**Finding the pressure that gives Sb2Te3 (C2/m) its target lattice parameter c**

This memo tracks a search: for Sb2Te3 (C2/m), what pressure brings the lattice parameter c to 9.48 Å within 0.01 Å? Each run uses PBE+D3(BJ) in CP2K 2026.2. The choice is restricted to the settings we can actually run, which are 0, 0.5, 1, 1.5 and 2 GPa.

Starting point: 0 GPa, which gives 9.67 Å. So far the result is too high. We know that pressure usually shortens the lattice parameters, so that points to 1 GPa as the next setting. It gives 9.50 Å.

The last step went the right way but not far enough, so we go further, to 1.5 GPa. It gives 9.44 Å. No setting hits the target. The target of 9.48 Å falls between the results for 1 GPa and 1.5 GPa, but neither lands within the tolerance. The closest is 1 GPa, at 9.50 Å. A straight line between the two puts the target at roughly 1.17 GPa.